### Screening of crystals of space group Cm for a given mean nearest-neighbour distance

This section searches 11 crystals of space group Cm for a mean nearest-neighbour distance of 2.51 Å ± 0.03 Å. Calculations use rev-vdW-DF2 in CP2K, one candidate at a time.

Known values of mean atomic mass for all candidates:

| candidate | mean atomic mass (u) |
|---|---|
| TaNbSe2S2 | 82.7 |
| TaNbN | 96.0 |
| In2B2AsN3 | 46.0 |
| NbMoTe4 | 116.5 |
| Hf4TaNb2C7 | 83.2 |
| ReW2S6 | 82.9 |
| Ge7Sn3Pb2 | 106.6 |
| In2B2SbN3 | 51.9 |
| ReMoSe4 | 99.7 |
| In2B2PN3 | 40.5 |
| AlB3P2N2 | 18.7 |

In earlier results for crystals of space group Cm, mean atomic mass and mean nearest-neighbour distance mostly rise together: a higher mean atomic mass means a larger mean nearest-neighbour distance. This informs which candidate is tried.

Candidate 1: In2B2AsN3, result 1.76 Å.

This is too low, so a crystal with a higher mean atomic mass is next: Ge7Sn3Pb2, with 106.6 u. It gives 2.62 Å.

Linear estimate from the last two results: mean atomic mass ≈ 98.8 u. Nearest remaining candidate: ReMoSe4 (99.7 u), result 2.53 Å.

This crystal is the one that was looked for.